Among 9 crystals of space group Fddd, we look for one whose refractive index equals 1.497 to within 0.030. The refractive index is calculated with r2SCAN in the unnamed code, one candidate after another.

Each candidate's band gap is already available from earlier calculations, and the table below sets these values out.

```
candidate   band gap (eV)
K2Li2GeSe4          1.917
Na2SO4              5.938
NaH2N               2.403
K2Au2GeSe4          1.695
K2Na2GeSe4          2.036
Li2SO4              7.002
LiH2N               3.818
K2Ag2GeSe4          1.552
Na2SeO4             4.378
```

Since earlier results for crystals of space group Fddd mostly pair a larger band gap with a lower refractive index, we can use the band gap to steer the search among these candidates.

The first candidate is K2Li2GeSe4, and the calculation gives a refractive index of 2.152.

Since the result is too high, Na2SO4 comes next. Its band gap of 5.938 eV is larger. The calculation gives 1.480.

The result lies close enough to the target of 1.497, and this crystal is therefore the one sought.